At which strain along [0001] under uniaxial stress does the minimum optical phonon frequency of Mg2SnF6 (P-62m) reach 43 cm⁻¹, within 2 cm⁻¹? Calculations with PBEsol in VASP answer this. Each candidate setting must come from this list: -1, -0.5, 0, +0.5 and +1 %.

We start at 0 % and obtain 50 cm⁻¹. That is too high, and one run does not show which way to go, so we try -0.5 %. It gives 42 cm⁻¹. This result lies close enough to the target of 43 cm⁻¹, and the search ends after two runs. Between the runs, an interpolation puts the exact target of 43 cm⁻¹ at about -0.438 %.